The search seeks, among 14 crystals that contain mercury, one with a maximum zone-centre phonon frequency without LO shift of 247.39 cm⁻¹ to within 8.00 cm⁻¹, calculating each candidate in turn with PBEsol in GPAW 26.7.0. Earlier calculations provide the mean nearest-neighbour distance for every candidate, as shown below.

```
candidate   structure  mean nearest-neighbour distance (Å)
Cd2HgS3         I-4m2                                 2.52
Cs2HgSnTe4      I-42m                                 3.03
ZnHgTeS          Pmm2                                 2.49
Zn3HgSe2S2       P3m1                                 2.40
GaCuHg2S4         I-4                                 2.35
CuHgTeS          P3m1                                 2.38
Ag2HgSn         F-43m                                 2.97
BeHgS2           P3m1                                 2.20
Cd2HgSe2S       I-4m2                                 2.59
ZnCdHgSe3        Imm2                                 2.55
HgTe           P6_3mc                                 2.82
Cd3HgSe2S2       P3m1                                 2.56
ZnHgS2         P6_3mc                                 2.38
Zn2CdHgS4        P3m1                                 2.38
```

In earlier results for crystals that contain mercury, those with a larger mean nearest-neighbour distance mostly showed a lower maximum zone-centre phonon frequency without LO shift. Candidates are chosen with this in mind.

The first candidate, Zn2CdHgS4, gives a maximum zone-centre phonon frequency without LO shift of 334.54 cm⁻¹. The value is too high. ZnCdHgSe3 is calculated next, because its mean nearest-neighbour distance of 2.55 Å is larger. The result is 202.72 cm⁻¹. The last two results, joined by a straight line, point to a mean nearest-neighbour distance near 2.49 Å. Among those left, ZnHgTeS at 2.49 Å is closest, and it gives 244.45 cm⁻¹. This crystal is therefore the one sought, and the search ends.